**Finding the thickness of a film with (100) faces that gives InTlS2 (I4/mcm) a chosen minimum direct gap**

Calculations with r2SCAN in the unnamed plane-wave code are used to find out at which thickness of a film with (100) faces the minimum direct gap of InTlS2 (I4/mcm) equals 1.389 eV, within 0.010 eV. Only the following settings are available for runs: 3.9, 7.7, 11.6 and 15.5 Å.

Starting at 11.6 Å, we find 1.421 eV. This is too high, and one run cannot tell us which way to go. A second run at 7.7 Å gives 1.724 eV. That step led away from the target, so we go to the other side, to 15.5 Å, and find 1.387 eV. The value falls within the tolerance, so no further runs are needed. In all, the search took three runs.

The following table gathers each run mentioned above, arranged in the order in which it was made.

| thickness (Å) | minimum direct gap (eV) |
|---|---|
| 11.6 | 1.421 |
| 7.7 | 1.724 |
| 15.5 | 1.387 |